LDA calculations in FLEUR are used to find the number of layers that gives BN (R3m) a band gap of 4.05 eV. A result within 0.03 eV counts as a match. All calculations start from structures that had been relaxed with rev-vdW-DF2. The settings that can be computed are 1, 2, 3 and 4 layers.

At 4 layers, the first result is 3.88 eV. The search began at the end of the range. That first value was too low. So the remaining settings all lie on one side. Next comes 2 layers, which gives 4.29 eV. Since the target falls between the values at 2 layers and 4 layers, the next setting is 3 layers. It gives 4.05 eV. That is within the allowed distance from 4.05 eV. The search is complete.